# Share of Sr replaced by Ca needed to reach a target Debye temperature in SrTe (rock salt)

We look for the share of Sr replaced by Ca at which the Debye temperature of SrTe (rock salt) equals 237 K, allowing a tolerance of 2 K. The answer comes from calculations with PBEsol in VASP. Calculations are available only at the following settings: 0, 25, 50, 75 and 100 %.

The search starts at 50 %, and the value there is 227 K. That lies too low. To learn which way the value moves, a second run is made at 25 %. It gives 218 K. Drawing a straight line through the last two points gives about 78 % for the target. The nearest setting we can use is 75 %. It gives 237 K. That result is close enough to the target of 237 K, and no further runs are needed.